The task is to find the biaxial strain in the (0001) plane at which Al2SbAs (P3m1) has a mean nearest-neighbour distance of 2.5007 Å, to within 0.0010 Å. Calculations with PBEsol, run in GPAW 26.7.0, are used for this. For this question, the available settings are -3, -2, -1 and 0 % only.

We begin at 0 %, which yields 2.5195 Å. Result so far: too high. Physical basis for the next step: stretching a crystal usually moves its atoms apart. Next setting: -2 %, giving 2.5012 Å. The result lies within the tolerance of the target value, and the search stops after two runs.